## Finding the thickness of a film with (100) faces that gives Al4CoNiRu2 (I4/mmm) a chosen density of states near the Fermi level

At which thickness of a film with (100) faces does the density of states near the Fermi level of Al4CoNiRu2 (I4/mmm) reach 1.230 states/eV per atom, to within 0.030 states/eV per atom? We answer this with PBEsol calculations in the unnamed code. We can run the calculations at 4.2, 6.2, 8.3 and 10.4 Å, and at no other settings.

Starting at 10.4 Å, we get 0.660 states/eV per atom.

An extreme setting was used first, and the result was too low. The remaining candidates all lie on one side of it. Next is 6.2 Å, with a result of 0.843 states/eV per atom.

Still short of the target, so we move on to 4.2 Å, which gives 1.236 states/eV per atom.

This result is close enough to 1.230 states/eV per atom, so we stop here.